For GaAl3N4 (P-4m2), the pressure is varied until the electronic permittivity comes to 4.79 within 0.01. Method: PBEsol, program: VASP 6.6.1. No settings other than 0, 5, 10, 15 and 20 GPa can be run.

The search begins at 0 GPa, which gives 4.90. With the first value too high and the first setting already at the edge of the range, all remaining candidates lie on one side. The run at 10 GPa followed, giving 4.79. This falls within the tolerance, so no further settings were tried.